### Strain along [0001] under uniaxial stress needed to reach a target density in AlGa3In3Sb7 (R3m)

Using PBE in VASP, we determine at which strain along [0001] under uniaxial stress the density of AlGa3In3Sb7 (R3m) comes to 5.183 g/cm³, within 0.004 g/cm³. Calculations are available only at the following settings: -3, -2, -1 and 0 %.

The search starts at -3 %, and the value there is 5.267 g/cm³. Because stretching a crystal usually lowers its density, a result that is too high tells us which side to search on. The next run uses -1 % and gives 5.210 g/cm³.

The last two results, joined by a straight line, reach the target at about -0.1 %. Taking the nearest available setting, 0 %, gives 5.181 g/cm³. This is close enough to 5.183 g/cm³ to stop, after three runs in total.

For reference, the runs described in this section are listed below in the order they were performed.

\begin{tabular}{lr}
\hline
strain (\%) & density (g/cm³) \\
\hline
-3 & 5.267 \\
-1 & 5.210 \\
0 & 5.181 \\
\hline
\end{tabular}